The search covers 14 films with (11-20) faces. Goal: an ionisation energy of 4.870 eV, within 0.060 eV. Each candidate is run separately with PBE+D4 in VASP 6.6.1. All crystals were relaxed with PBE first. Candidates and their band gap, from earlier calculations:

```json
[
  {"candidate": "LiAlS2(11-20)", "crystal structure": "R3m", "film": "3.8 Å", "band gap (eV)": 3.54},
  {"candidate": "K2BrCl(11-20)", "crystal structure": "R-3m", "film": "9.2 Å", "band gap (eV)": 4.00},
  {"candidate": "Zn3Se2S(11-20)", "crystal structure": "P3m1", "film": "6.0 Å", "band gap (eV)": 2.07},
  {"candidate": "In2TeC(11-20)", "crystal structure": "R3m", "film": "8.0 Å", "band gap (eV)": 0.64},
  {"candidate": "Cd2SeS(11-20)", "crystal structure": "R-3m", "film": "7.9 Å", "band gap (eV)": 0.27},
  {"candidate": "Sr2AgAuBi2(11-20)", "crystal structure": "P-6m2", "film": "4.9 Å", "band gap (eV)": 0.58},
  {"candidate": "CdS(11-20)", "crystal structure": "wurtzite", "film": "8.4 Å", "band gap (eV)": 1.85},
  {"candidate": "In4BiSbP2(11-20)", "crystal structure": "–", "film": "9 Å, Bi at the surface", "band gap (eV)": 0.80},
  {"candidate": "AlBSb2(11-20)", "crystal structure": "R3m", "film": "8.1 Å", "band gap (eV)": 0.40},
  {"candidate": "Al5As3P2(11-20)", "crystal structure": "R3m", "film": "4.0 Å", "band gap (eV)": 2.06},
  {"candidate": "AlAgTe2(11-20)", "crystal structure": "R-3m", "film": "8.2 Å", "band gap (eV)": 2.14},
  {"candidate": "CsRbI2(11-20)", "crystal structure": "R-3m", "film": "13.5 Å", "band gap (eV)": 3.36},
  {"candidate": "In2SbP(11-20)", "crystal structure": "–", "film": "9 Å, Sb at the surface", "band gap (eV)": 0.85},
  {"candidate": "GaInSbAs(11-20)", "crystal structure": "P3m1", "film": "4.4 Å", "band gap (eV)": 1.55}
]
```

In earlier results on films with (11-20) faces, band gaps and ionisation energies mostly rise together: a larger band gap, a higher ionisation energy. That guides the choice.

First up: AlBSb2(11-20). Result: 4.744 eV.

The last result is below the target, so the search moves to a larger band gap. Sr2AgAuBi2(11-20), with 0.58 eV, gives 3.820 eV.

Band gap pointed one way, but the result for Sr2AgAuBi2(11-20) went the other. The rule of thumb has limits. To bring the value up, the next candidate has a larger band gap: Zn3Se2S(11-20) (2.07 eV). It returns 5.806 eV.

Linear estimate from the last two results: a band gap near 1.37 eV. Of the remaining candidates, GaInSbAs(11-20), at 1.55 eV, comes nearest. Result: 5.193 eV.

The last two points suggest, on a straight line, a band gap of about 1.28 eV. With 0.85 eV, In2SbP(11-20) is the closest remaining choice, giving 4.855 eV.

The search ends here, after five runs. This crystal is the one sought.